Which of 10 crystals that contain nickel has a band gap on the k-point mesh of 0.33 eV, within 0.08 eV? We calculate the band gap on the k-point mesh for one candidate at a time, using PBE+U in VASP. Gaps under 0.1 eV are given as zero. The table below lists the formation energy of each candidate. These values come from earlier calculations.

```
candidate   structure  formation energy (eV/atom)
MnNiPb2O5        Ima2                       -1.38
MnNiPt2O6        Pbam                       -1.15
Li3NiIrO5         P-1                       -1.73
NiMoO4           C2/m                       -1.82
Ni7SbO12           Cm                       -0.98
MnNiP2O8       P2_1/m                       -2.21
LiNiCu2F7        C2/c                       -2.12
Cs6Ni2O5         C2/m                       -1.21
Nd2NiPtO6      P2_1/c                       -2.51
Na3CoNi4O8       C2/m                       -1.37
```

Among crystals that contain nickel, a higher formation energy mostly goes with a smaller band gap on the k-point mesh. This is known from earlier results. It guided my choice.

Our first candidate is MnNiPb2O5, with a calculated band gap on the k-point mesh of 0.00 eV. Since the result is too low, we look for a lower formation energy. Li3NiIrO5 has -1.73 eV/atom. Its result is 0.30 eV. That matches the target of 0.33 eV within the tolerance. The search ends with this crystal.